Using PBE in Quantum ESPRESSO 7.5, we searched for the pressure that brings the mean nearest-neighbour distance of Sc2AlGaO6 (Cm) to 1.8977 Å, with a tolerance of 0.0010 Å. Our runs are restricted to 0, 2.5, 5 and 7.5 GPa, which means any answer must come from among these points.

At 0 GPa, the first calculation returned 1.9119 Å.

Since pressure usually brings the atoms closer together, and the value found so far was too high, the search shifted to 5 GPa, where the result was 1.8977 Å. The result matches the target of 1.8977 Å within the tolerance, and with two runs made the search was finished.